# The volume per atom of crystals of space group P-4m2: finding a match to a target

The task: find which of 14 crystals of space group P-4m2 reaches a volume per atom of 7.7 Å³, within 0.8 Å³, calculating one candidate at a time with r2SCAN in GPAW 26.7.0.

Each candidate comes with a known mean atomic mass, listed below.

```
candidate    mean atomic mass (u)
SiPb3                         162
AgBi3As2Te2                   142
Li2Zn2AsP                      42
SiC3                           16
In3AgSb2Se2                   107
La2ZnAgSb4                    117
HgPbSe2                       141
BeSnS2                         48
SiGe3                          61
MgZn3Se4                       67
GaAlAs2                        62
Ga3CuAs2Se2                    73
Ca3Hf3Sn2C2                    92
Ca3LaGe8                       70
```

For crystals of space group P-4m2, earlier results link a higher mean atomic mass to a larger volume per atom in most cases, which guides the choice of candidate.

Calculated first, HgPbSe2 gives 34.6 Å³.

This is more than the target, which points toward a lower mean atomic mass. SiC3, with 16 u, gives 8.0 Å³.

This crystal is the one looked for, found after two runs.